Our goal here is a mean nearest-neighbour distance of 1.9818 Å for AlGaIn2N4 (Pc), within 0.0010 Å. We vary the biaxial strain in the (001) plane and calculate each setting with PBEsol in VASP 6.6.1. Here the calculations cover -1.6, -0.8, 0, +0.8 and +1.6 % and no other settings.

At 0 %, our first calculation gives 1.9750 Å. Right now we are too low. Here the physics helps: stretching a crystal usually moves its atoms apart. That points us to +1.6 %, which gives 1.9870 Å. We take a linear estimate through the last two runs: about +0.91 %. The nearest available setting, +0.8 %, gives 1.9819 Å. We are within the tolerance now, so we can stop. In total it takes three runs.